Minimum direct gap among crystals that contain zirconium

Goal: find, among 8 crystals that contain zirconium, a crystal whose minimum direct gap is within 0.200 eV of 0.821 eV. The minimum direct gap of each candidate is calculated separately with G0W0@LDA in ABINIT. Before the property calculations, each structure was relaxed with PBE. The mean atomic mass of each candidate is known in advance:

```
candidate	mean atomic mass (u)
ZrO2 (P4_2/mnm)	41
ZrPbS3 (P4mm)	79
ZrO2 (rutile)	41
ZrHfO4 (P-4m2)	56
ZrCdSeC (P3m1)	74
ZrSe2 (P4_2/nmc)	83
BaZrO3 (cubic perovskite)	55
ZrHfSe4 (P-4m2)	98
```

Among crystals that contain zirconium, a higher mean atomic mass has mostly gone with a smaller minimum direct gap in earlier results, and the search uses this as a guide.

Candidate 1, ZrO2 (rutile), yields 5.258 eV.

To bring the value down, ZrSe2 is chosen for its higher mean atomic mass of 83 u. It yields 0.767 eV.

This value matches the target of 0.821 eV within the tolerance, so the search ends with this crystal.